# Finding which of the sheets that contain gallium reach a wanted minimum direct gap

The question is which of 9 sheets that contain gallium has a minimum direct gap within 0.030 eV of 1.719 eV. Calculations with rev-vdW-DF2 in Quantum ESPRESSO 7.5 are made for one candidate after another. Earlier calculations provide the mean nearest-neighbour distance of the candidates. The following table summarises them.

```
candidate           form  mean nearest-neighbour distance (Å)
Ga5InTe6    single layer                                 2.60
Ga2In2SeS3      2 layers                                 2.41
GaS             4 layers                                 2.35
GaIn3Se2S2  single layer                                 2.51
GaInSeS     single layer                                 2.51
GaTe            2 layers                                 2.57
GaSe            3 layers                                 2.46
GaBi2SbTe6  single layer                                 2.93
GaIn5Se4S2      2 layers                                 2.57
```

The choice of candidates rests on earlier results for sheets that contain gallium. In these, the minimum direct gap is mostly smaller where the mean nearest-neighbour distance is larger.

The first candidate, GaIn5Se4S2, gives 1.048 eV.

Being below the target, this calls for a candidate with a smaller mean nearest-neighbour distance. Ga2In2SeS3, at 2.41 Å, gives 1.347 eV.

A result that is too low calls for a smaller mean nearest-neighbour distance. The candidate GaS has 2.35 Å. It yields 1.703 eV.

This value is within the tolerance. The search thus ends after three runs with this crystal.